Calculations with PBEsol in VASP 6.6.1 determine the biaxial strain in the (010) plane that brings the volume per atom of Sc2NbVAl4Sb4 (C222) to 18.73 Å³ within 0.05 Å³. Runs are possible only at -1.6, -0.8, 0, +0.8 and +1.6 %.

Run 1 at 0 %: 18.96 Å³.

Current value: too high. Because stretching a crystal usually gives it more volume, the search moves to -0.8 % and obtains 18.72 Å³. Done: -0.8 %, 18.72 Å³, after two runs.